## Search for a specified maximum zone-centre phonon frequency without LO shift in crystals of space group Cm

Which of 9 crystals of space group Cm has a maximum zone-centre phonon frequency without LO shift of 683.72 cm⁻¹, within 20.00 cm⁻¹? We answer this by calculating the maximum zone-centre phonon frequency without LO shift of one candidate after another with PET-MAD-S 1.6 in UPET.

Values of volume per atom for all candidates, known from earlier calculations, are collected in the table below.

```
candidate    volume per atom (Å³)
GaGeSn2                      23.0
Zn6Te5Se                     27.5
TiWCN                        10.1
Al2GaSb2As                   27.0
YSc2GaN4                     11.7
GaIn3Sb2As2                  30.1
Sn2Pb3Te4Se                  33.3
Ga5InSb6                     29.9
WMo2N3                       10.0
```

Earlier results for crystals of space group Cm show that those with a larger volume per atom mostly have a lower maximum zone-centre phonon frequency without LO shift. This guides the choice of candidates.

As the first candidate, Al2GaSb2As has a maximum zone-centre phonon frequency without LO shift of 338.09 cm⁻¹. This is below the target, so a crystal with a smaller volume per atom is next: YSc2GaN4, with 11.7 Å³. It gives 674.30 cm⁻¹. This matches the target of 683.72 cm⁻¹, so the search ends with this crystal.